This search concerns MgZnO2 (P3m1): which share of Mg replaced by Cd brings its band gap to 0.327 eV, within 0.100 eV? Each run is a calculation with PBEsol in VASP 6.6.1. The runs are restricted to the settings 0, 33.3, 66.7 and 100 %. Intermediate values cannot be computed.

Starting at 0 %, the result is 1.692 eV. The first value, obtained at the extreme setting, exceeds the target. Only one side is left open, and the next run, with 33.3 %, gives 1.187 eV. Drawing a straight line through the last two results places the target at about 90 %. The run is made at 100 %, the nearest setting, and gives 0.000 eV. From a straight line through the last two points, about 82 % is expected to meet the target. The nearest setting is 66.7 %, and it gives 0.607 eV. Neither 66.7 % nor 100 % gives a result within the tolerance, although the target of 0.327 eV lies between them and no setting exists between the two. Of these, 66.7 % is closer, with 0.607 eV. By a straight line between the two results, the target would be reached at about 82 %.